This section determines the strain along [11-20] under uniaxial stress that brings the band gap of SiO2 (P3_221) to 5.87 eV, to within 0.01 eV, using PBE as implemented in SIESTA. All structures had first been relaxed using PBEsol, and these calculations start from the relaxed geometries. Calculations are available only at the settings -1, 0, +1 and +2 %.

A first calculation at 0 % gives a value of 5.84 eV.

The value is below the target, and one result alone does not indicate the direction to go. A second run at -1 % gives 5.86 eV. This is close enough to the target of 5.87 eV, and the search stops.